We want to find the share of Co replaced by Pt that brings the mean nearest-neighbour distance of FeCo2Ni (R3m) to 2.5708 Å, within 0.0050 Å. The mean nearest-neighbour distance is calculated with PBE, using VASP 6.6.1. Calculations can be run only at the following settings: 0, 25, 50, 75 and 100 %.

A first run at 0 % gives 2.4721 Å.

The starting setting sat at the edge of what is available, and the value it produced is too low. That leaves only settings on one side. Running 25 % next gives 2.4992 Å.

Drawing a straight line through the last two results gives about 91 % for the target. The closest setting that can be run is 100 %. It gives 2.5703 Å.

This is within the tolerance, so the search ends here after three runs.

A complete record of the runs, kept in the order in which they were made, is given below.

| share replaced (%) | mean nearest-neighbour distance (Å) |
|---|---|
| 0 | 2.4721 |
| 25 | 2.4992 |
| 100 | 2.5703 |